Problem: determine the biaxial strain in the (100) plane that gives Ge2SnN4 (P2_1/m) a volume per atom of 13.499 Å³ ± 0.010 Å³. Method: PBEsol, as run in VASP 6.6.1. Calculations are available only at the following settings: -1.5, -1, -0.5 and 0 %.

A first calculation at -0.5 % gives 13.643 Å³. Result so far: too high. Physical basis for the next step: stretching a crystal usually gives it more volume. Next setting: -1 %, giving 13.572 Å³. From a linear estimate based on the last two runs, the target should be reached at roughly -1.51 %. The nearest available setting is -1.5 %, so the next run is made there. It gives 13.501 Å³. Since this value is within the tolerance, no further run is needed. In total, the search took three runs.